Calculations with r2SCAN, run in the unnamed plane-wave code, are used to find the biaxial strain in the (001) plane that gives TiSi (rock salt) a mean nearest-neighbour distance of 2.519 Å within 0.002 Å. The runs are restricted to the settings -1.5, -1, -0.5 and 0 %. Intermediate values cannot be computed.

The first run, at -0.5 %, gives 2.532 Å. It is known that stretching a crystal usually moves its atoms apart. With the current value too high, this points to -1 % as the next setting, which gives 2.519 Å. This value meets the tolerance, and no further runs are needed.